### The thickness of a film with (101) faces at which SiO2 (rutile) reaches the wanted surface energy

We looked for the thickness of a film with (101) faces that brings the surface energy of SiO2 (rutile) to 3.358 J/m², with a tolerance of 0.020 J/m², using BKS in LAMMPS. Our choice was restricted to the settings we could actually run, which were 4.5, 6.8, 9 and 11.3 Å.

We started at 11.3 Å and got 3.676 J/m². The value from the first run, at the extreme setting, was too high. With only one direction left to go, we moved on to 9 Å. This run gave 3.670 J/m². The last step went the right way but not far enough, so we went on to 6.8 Å. It gives 3.646 J/m². The direction was right but the step too short. At 4.5 Å, further along, the result is 3.370 J/m². That is within the tolerance, so the search stops here.